Among 10 films with (100) faces that contain oxygen, we seek one with an ionisation energy of 6.85 eV, allowing a deviation of 0.10 eV. Each candidate is calculated separately with PBEsol, using the unnamed code.

Values of the mean nearest-neighbour distance for all candidates, taken from earlier calculations, appear in the following table.

```json
[
  {"candidate": "Li3SbO4(100)", "crystal structure": "I4/mmm", "film": "8.3 Å", "mean nearest-neighbour distance (Å)": 1.98},
  {"candidate": "ScGa2InO6(100)", "crystal structure": "–", "film": "13 Å, Sc at the surface", "mean nearest-neighbour distance (Å)": 1.90},
  {"candidate": "Ca2PtO4(100)", "crystal structure": "Pbam", "film": "8.6 Å", "mean nearest-neighbour distance (Å)": 2.08},
  {"candidate": "ThSeO(100)", "crystal structure": "P4/nmm", "film": "10.0 Å", "mean nearest-neighbour distance (Å)": 2.54},
  {"candidate": "TiWO5(100)", "crystal structure": "Pmn2_1", "film": "3.8 Å", "mean nearest-neighbour distance (Å)": 1.78},
  {"candidate": "Lu4S5O(100)", "crystal structure": "C2", "film": "4.9 Å", "mean nearest-neighbour distance (Å)": 2.44},
  {"candidate": "Sc2O3(100)", "crystal structure": "C2/m", "film": "5.6 Å", "mean nearest-neighbour distance (Å)": 2.02},
  {"candidate": "SiGeO4(100)", "crystal structure": "Pmn2_1", "film": "5.6 Å", "mean nearest-neighbour distance (Å)": 1.72},
  {"candidate": "NbGaO4(100)", "crystal structure": "I-4m2", "film": "5.7 Å", "mean nearest-neighbour distance (Å)": 1.89},
  {"candidate": "ThAgPO(100)", "crystal structure": "P4/nmm", "film": "4.0 Å", "mean nearest-neighbour distance (Å)": 2.37}
]
```

Earlier results for films with (100) faces that contain oxygen show that those with a larger mean nearest-neighbour distance mostly have a lower ionisation energy, and this guided the choice of candidates.

The search begins with ThAgPO(100), and the calculation gives 4.02 eV. That result is too low, so the next candidate is a crystal with a smaller mean nearest-neighbour distance: SiGeO4(100), whose mean nearest-neighbour distance is 1.72 Å. It gives 8.01 eV. The last two results, joined by a straight line, point to a mean nearest-neighbour distance of about 1.91 Å. Since ScGa2InO6(100) comes nearest among those left, with 1.90 Å, it is calculated next and gives 6.45 eV. Drawing a straight line through the two most recent results places the target near a mean nearest-neighbour distance of 1.85 Å. The nearest remaining candidate is NbGaO4(100) (1.89 Å), which yields 6.52 eV. The result is too low. A crystal with a smaller mean nearest-neighbour distance is chosen next, namely TiWO5(100), with 1.78 Å, and the calculation gives 6.89 eV. This crystal is the one that was looked for, and the search stopped here.